Here we look for the biaxial strain in its plane at which the ionisation energy of MnBr2 (single layer) equals 5.781 eV, within 0.005 eV, based on PBEsol calculations in SIESTA. Runs are available only at the following settings: 0, +0.5, +1 and +1.5 %.

Starting at 0 %, the calculation gives 5.721 eV. A first run at the edge of the range gave too low a value. There is nothing further out to try, so the search moves inward to +1 %, which yields 5.784 eV. That is within the tolerance, so the search ends here. An interpolation between the runs puts the point of exactly 5.781 eV at about +0.952 %.